We search 11 bismuth-doped crystals for a change in volume per atom of 2.698 %, within 0.200 %, running SevenNet-l3i5 in SevenNet 0.13.0 on a single candidate at each step. From earlier calculations, the distance to the site's neighbours of every candidate is already known:

| candidate | crystal structure | defect | mean distance to neighbours (Å) |
|---|---|---|---|
| Ru3PbO8 | C2/m | Bi-doped, cell of 24 atoms | 2.23 |
| Si2GeSn | P3m1 | Bi-doped, cell of 36 atoms | 2.70 |
| MnSnO3 | R3c | Bi-doped, cell of 40 atoms | 2.32 |
| SiGeSnN4 | Pm | Bi-doped, cell of 28 atoms | 2.15 |
| Ti | P6/mmm | Bi-doped, cell of 36 atoms | 2.95 |
| Ti3NbO8 | Pmm2 | Bi-doped, cell of 24 atoms | 2.29 |
| PtIrSi2 | Pmn2_1 | Bi-doped, cell of 32 atoms | 2.85 |
| W2B | I4/mcm | Bi-doped, cell of 24 atoms | 2.88 |
| CdCuGe | Ima2 | Bi-doped, cell of 24 atoms | 2.93 |
| BaSrZrTiO6 | F-43m | Bi-doped, cell of 40 atoms | 2.20 |
| Ta2Cd2O7 | Fd-3m | Bi-doped, cell of 44 atoms | 2.38 |

The choice follows a trend in earlier results for bismuth-doped crystals: where the distance to the site's neighbours is larger, the change in volume per atom is mostly smaller. A calculation on Bi-doped Ti3NbO8 opens the search and returns 4.411 %. Too high, so we turn to Bi-doped Si2GeSn, whose distance to the site's neighbours of 2.70 Å is larger. It gives 0.947 %. Since the value is too low, the next choice is Bi-doped MnSnO3, with a smaller distance to the site's neighbours of 2.32 Å. The calculation returns 2.135 %. Based on the completed runs and the rule that guides the search, the wanted crystal should show distance to the site's neighbours between 2.29 Å and 2.32 Å. None of the untried candidates lies in that window, so the search closes here. The nearest value belongs to Bi-doped MnSnO3, which gives 2.135 %.